**Determination of the strain along [001] under uniaxial stress that sets the mean nearest-neighbour distance of C (diamond)**

Question: at which strain along [001] under uniaxial stress does the mean nearest-neighbour distance of C (diamond) reach 1.566 Å, within 0.001 Å? Calculations with PBE in CP2K 2026.2 are used to answer it. Runs are possible only at the following settings: 0, +1.5, +3 and +4.5 %.

A first calculation at 0 % gives 1.546 Å. So far the result is too low. It is known that stretching a crystal usually moves its atoms apart. The next setting is therefore +1.5 %, and it yields 1.553 Å. The last two runs define a straight line that meets the target at about +4.3 %. At +4.5 %, the nearest setting available, the result is 1.566 Å. That lies within the tolerance, so no further run is needed. Total: three runs.